Among 9 crystals of four elements, a crystal with an electronic permittivity of 3.291, within 0.300, is sought. Candidates are calculated one after another with LDA, using VASP. The crystal structures had been relaxed with PBE beforehand.

The band gap of each candidate is known from earlier calculations and is listed below.

```
candidate  structure  band gap (eV)
RbKHfCl6       F-43m            3.9
ZnPbSeS          R3m            1.0
MgPbSeS          R3m            1.6
ScAl2InN4       P3m1            1.6
TaSi2BiO8      I-4m2            1.6
ScAlInN3        P3m1            1.6
KNaH2S2           Pm            2.6
CsTlSnF6        P3m1            4.8
YScIn2N4        Pmm2            1.3
```

Earlier results show a trend for crystals of four elements: those with a larger band gap mostly have a lower electronic permittivity. Candidates are chosen with this in mind.

The search starts with ZnPbSeS, for which the calculation gives 9.310.

As the value is too high, a candidate with a larger band gap is selected, namely RbKHfCl6, with 3.9 eV. Its result is 2.846.

This is below the target, so a crystal with a smaller band gap is taken next. The choice is KNaH2S2, whose band gap is 2.6 eV, and it gives 3.091.

This crystal is therefore the one sought, and the search ends here.